## Mean nearest-neighbour distance of W2MoO9 (Cmmm) as a function of strain along [001] under uniaxial stress

For W2MoO9 (Cmmm), the mean nearest-neighbour distance is to be brought to 1.904 Å, within 0.001 Å, by choice of strain along [001] under uniaxial stress. Each run is a calculation with PBE in SIESTA. The set of settings for which results can be obtained is limited to -1.5, 0, +1.5 and +3 %.

The search begins at 0 %, where the value is 1.917 Å. The value so far is too high. Since stretching a crystal usually moves its atoms apart, the next run uses -1.5 %. It gives 1.904 Å. The deviation from the target 1.904 Å is within the tolerance. The search ends here.